The question is at which pressure the band gap of Rb3SbBr6 (Fm-3m) reaches 3.12 eV, within 0.01 eV. This can be answered with calculations using r2SCAN in VASP. Runs can be set up at 0, 1.5, 3 and 6 GPa, but not at any setting other than these.

The first calculation is at 3 GPa and yields 3.08 eV.

Since the result is too low and a single run cannot tell the direction, I checked 0 GPa as well. The result there is 3.16 eV.

Drawing a straight line through the last two points puts the target near 1.5 GPa. I used 1.5 GPa, the closest available setting, and got 3.12 eV.

That is within tolerance of the target, so the search stops here.

Here are all the runs described above, in the order they were made:

<table>
<tr><th>pressure (GPa)</th><th>band gap (eV)</th></tr>
<tr><td>3</td><td>3.08</td></tr>
<tr><td>0</td><td>3.16</td></tr>
<tr><td>1.5</td><td>3.12</td></tr>
</table>